### Search among films with (10-10) faces for a given ionisation energy

With PBE in GPAW, 10 films with (10-10) faces are calculated one at a time until an ionisation energy within 0.040 eV of 5.250 eV is found. No relaxation was performed at this stage. The structures had already been relaxed with PBEsol. The candidates and their band gap, as obtained in earlier calculations, are set out below.

| candidate | crystal structure | film | band gap (eV) |
|---|---|---|---|
| ZrSiC2(10-10) | P6_3mc | 14.2 Å | 0.196 |
| Zn2CdSe3(10-10) | P6_3mc | 7.1 Å | 1.585 |
| Cd3Se2S(10-10) | – | 11 Å, S at the surface | 1.340 |
| Al5GaSeC3S2(10-10) | – | 10 Å, Ga at the surface | 1.484 |
| Zn2TeS(10-10) | – | 7 Å, S at the surface | 1.921 |
| ScGa2InO6(10-10) | P-3m1 | 8.6 Å | 1.881 |
| CdSe(10-10) | – | 11 Å, Se at the surface | 1.236 |
| ZnS(10-10) | wurtzite | 9.8 Å | 2.373 |
| GaP(10-10) | wurtzite | 10.0 Å | 1.455 |
| Ga2SbP(10-10) | – | 8 Å, P at the surface | 0.689 |

Within films with (10-10) faces, the band gap and the ionisation energy have so far tended to rise together, those with a larger band gap mostly having a higher ionisation energy. This informs the selection.

Candidate 1: ZrSiC2(10-10). Result: 3.198 eV. Too low. Moving to a larger band gap, the search takes Zn2CdSe3(10-10), whose band gap is 1.585 eV, and obtains 5.564 eV. Joining the two latest results by a straight line places the target near a band gap of 1.401 eV. GaP(10-10), with 1.455 eV, is the nearest remaining candidate and yields 5.245 eV. This is the crystal that was sought, and the search ends.